For SiC (zinc blende), the question is which biaxial strain in the (111) plane brings the in-plane stress to 8.823 GPa within 2.000 GPa. Calculations with PBE+D3 in GPAW were used to find out. It should be said that runs could only be carried out at -3, -1.5, +1.5 and +3 %, and no intermediate settings were considered.

Starting at -1.5 % gives a value of -9.369 GPa. It is known that more stretching needs more tensile stress. As the result up to this point was too low, this pointed towards +3 %, which gave 15.489 GPa. A straight line through the last two runs reaches the target at about +1.8 %. The nearest available setting is +1.5 %, which gives 8.266 GPa. The result is within the tolerance of the target, so the search finished after three runs.